The lattice parameter b of Ga2B2AsN3 (Pmm2) is to be brought to 7.0457 Å, within 0.0300 Å, by adjusting the pressure. Each run is an rVV10 calculation in the unnamed code. Only the settings 0, 1, 2, 3 and 4 GPa may be used for the runs.

The search begins at 1 GPa, which gives 6.8178 Å.

The value so far is too low. Since pressure usually shortens the lattice parameters, the next setting is 0 GPa, which gives 7.0364 Å.

The result meets the target within the tolerance, and the search stops here, after two runs.